The strain along [001] under uniaxial stress is sought at which BN (Fmm2) has a minimum optical phonon frequency of 626 cm⁻¹, to within 1 cm⁻¹. The minimum optical phonon frequency is calculated with GFN1-xTB using tblite. Runs can be performed at -3, -2, -1 and 0 %, and at no other setting.

The search starts at -3 %, with a result of 621 cm⁻¹. The first run used the extreme setting at one end of the available range, and its value was already too low. Only settings on one side of it could therefore raise the value, and the next run used -1 %, which gave 631 cm⁻¹. From a straight line through the two latest runs, the target lies at about -2.0 %. The nearest setting available is -2 %. It gives 626 cm⁻¹. This is within the tolerance, and the search was stopped after three runs.